**Locating a crystal of required maximum zone-centre phonon frequency without LO shift among crystals of space group P4/mmm that contain ruthenium**

Which of 8 crystals of space group P4/mmm that contain ruthenium has a maximum zone-centre phonon frequency without LO shift of 148 cm⁻¹, within 10 cm⁻¹? The maximum zone-centre phonon frequency without LO shift is calculated with PW91 in VASP 6.6.1, one candidate at a time.

Known mean atomic masses of the candidates:

| candidate | mean atomic mass (u) |
|---|---|
| RuMo | 99 |
| TaRu | 141 |
| RuW | 142 |
| Be2PtRu | 79 |
| Al2CuRu | 55 |
| Nb2CuRu | 88 |
| Ti2CuRu | 65 |
| NbRu | 97 |

For crystals of space group P4/mmm that contain ruthenium, earlier results suggest that a higher mean atomic mass usually comes with a lower maximum zone-centre phonon frequency without LO shift, so the choice follows that trend. The search begins with Ti2CuRu, and the result is 306 cm⁻¹. Since the value exceeds the target, we turn to a crystal with a higher mean atomic mass, NbRu (97 u). Its result is 147 cm⁻¹. In total two runs were needed, and the crystal found is NbRu, with 147 cm⁻¹.